### Which pressure brings the change in volume per atom of In2PTe (Imma) to a set value?

For In2PTe (Imma), find the pressure that gives a change in volume per atom of -5.9 %, to within 0.5 %. You compute each setting with r2SCAN+D3(BJ) in VASP 6.6.1. You can run the calculation only at 2, 4, 6 and 8 GPa.

A first calculation at 6 GPa gives -12.7 %. This lies too low. To learn which way the value moves, a second run at 8 GPa follows, giving -15.2 %. A linear estimate from the last two runs points to about 0.6 GPa. You take the closest setting, 2 GPa, and get -5.7 %. That meets the target within the tolerance. The search ends here, after three runs.